## Finding the biaxial strain in the (0001) plane that gives Al2AsP (R3m) a target minimum direct gap

The aim of this search is to find the biaxial strain in the (0001) plane at which the minimum direct gap of Al2AsP (R3m) reaches 2.076 eV, within 0.050 eV. Each run is an HSE06@PBE calculation in GPAW 26.7.0. The calculations start from structures that were relaxed earlier with PBEsol. Only the settings 0, +1.5, +3 and +4.5 % can be computed.

The first run, at +1.5 %, gives 2.755 eV. This is above the target, and a single run does not show which way to move, so a second run is made at +3 %. It gives 2.385 eV.

The last two results define a straight line that reaches the target at about +4.3 %. Since the closest setting available is +4.5 %, the next run uses it and gives 2.050 eV. With this result inside the tolerance, the workflow stops, having used three runs in total.